This search runs through 13 crystals of space group P4/mmm that contain palladium, one calculation at a time, until one has a Young's modulus of 101.53 GPa, within 5.00 GPa. All calculations use PET-OMat-S in UPET. The starting point is the formation energy of each candidate, which earlier calculations have already supplied:

\begin{tabular}{lr}
\hline
candidate & formation energy (eV/atom) \\
\hline
LaPd2As2 & -0.863 \\
Fe3Co2Pd & -0.030 \\
FePd & -0.056 \\
Nb6PdPt & -0.201 \\
In4CoPd & -0.154 \\
CuPd2Sn & -0.378 \\
Mn2Pd5Pt & -0.273 \\
Ni6PdPt & -0.025 \\
Fe2CoPd5 & -0.068 \\
Mn4Co3Pd & -0.075 \\
ZnAl3Pd12 & -0.543 \\
Mn2PdRh & -0.211 \\
InAuPd2 & -0.443 \\
\hline
\end{tabular}

Previous results for crystals of space group P4/mmm that contain palladium point to a pattern. Those with a higher formation energy tend to have a higher Young's modulus, and this pattern steers the search.

Starting with LaPd2As2, we find a Young's modulus of 71.87 GPa.

To bring the value up toward the target, we take ZnAl3Pd12, with a higher formation energy of -0.543 eV/atom. Its result is 103.48 GPa.

The value now falls within the accepted range around the target, so this is the crystal the search was after.